Using the pressure to reach a given mean nearest-neighbour distance for Al6AsP5 (P-4m2)

Using ABINIT with PBEsol, we search for the pressure at which the mean nearest-neighbour distance of Al6AsP5 (P-4m2) equals 2.3701 Å within 0.0020 Å. The set of available settings is limited to 0, 1, 2, 3 and 4 GPa.

Starting at 0 GPa, we obtain 2.3807 Å. At this stage the value is too high. We know that pressure usually brings the atoms closer together, so we move to 2 GPa and obtain 2.3628 Å. A straight line through the last two runs reaches the target at about 1.2 GPa. The nearest available setting is 1 GPa, which gives 2.3715 Å. This is within the tolerance, so the search stops here.